**The search for a given density among crystals of space group P-1**

This section searches 16 crystals of space group P-1 for one whose density equals 6.3 g/cm³, allowing a deviation of 0.1 g/cm³. Each candidate is calculated separately in the unnamed code with r2SCAN+D3(BJ). For all candidates, the mean atomic mass is known in advance and is given below.

```
candidate        mean atomic mass (u)
H5C5SN3                            10
HC4BrN                             20
PH2SeC8F3                          18
H2C8SNF3                           13
H2C9S2Br2N2                        21
PtH12C12N2Cl4                      17
H7C14BrN2                          12
SnH22C16Br6N2F2                    18
H2C7O6                             12
TeH2C10O2F4                        19
H5C9Cl                             10
H2SeC10O2F4                        16
H3C4N                               8
H16C11S2                            7
C4S3F4                             20
SiGeSn2O8                          39
```

In selecting candidates, use is made of the observation, based on earlier results for crystals of space group P-1, that a higher mean atomic mass is mostly associated with a higher density.

Starting with H5C5SN3, the calculated density is 1.6 g/cm³.

Since the result falls short of the target, the next candidate is chosen with a higher mean atomic mass. This is SiGeSn2O8, with a mean atomic mass of 39 u, and its calculation yields 6.4 g/cm³.

This crystal is therefore the one that was sought, and the search ends after two runs.